Using LDA in GPAW 26.7.0, we work through 11 crystals that contain aluminium, one at a time, in search of a formation energy of −0.27 eV/atom within 0.03 eV/atom. Previous calculations already determine the mean nearest-neighbour distance for every candidate, which the table summarises.

<table>
<tr><th>candidate</th><th>mean nearest-neighbour distance (Å)</th></tr>
<tr><td>AlInSe3 (P6_3/mmc)</td><td>2.530</td></tr>
<tr><td>ScAlGa2N4 (P-42m)</td><td>1.932</td></tr>
<tr><td>AlRu (R-3m)</td><td>2.542</td></tr>
<tr><td>Al5W (P6_322)</td><td>2.717</td></tr>
<tr><td>Al2RhIr (P4/mmm)</td><td>2.562</td></tr>
<tr><td>AlCuPt (Imm2)</td><td>2.586</td></tr>
<tr><td>Al2NiAg (Heusler)</td><td>2.588</td></tr>
<tr><td>Al3NiRu2 (P-3m1)</td><td>2.497</td></tr>
<tr><td>Al2InSbP2 (I-4m2)</td><td>2.451</td></tr>
<tr><td>BaAl4 (I4/mmm)</td><td>2.815</td></tr>
<tr><td>Al7Ir (Cmmm)</td><td>2.713</td></tr>
</table>

The choice follows a trend from earlier results for crystals that contain aluminium: where the mean nearest-neighbour distance is larger, the formation energy is mostly higher as well.

Our first calculation, for AlCuPt, gives a formation energy of −0.61 eV/atom. The value falls short of the target, so we move to BaAl4, whose mean nearest-neighbour distance of 2.815 Å is larger. It gives −0.27 eV/atom. The result for BaAl4, −0.27 eV/atom, satisfies the target of −0.27 eV/atom, so the search stops after two runs.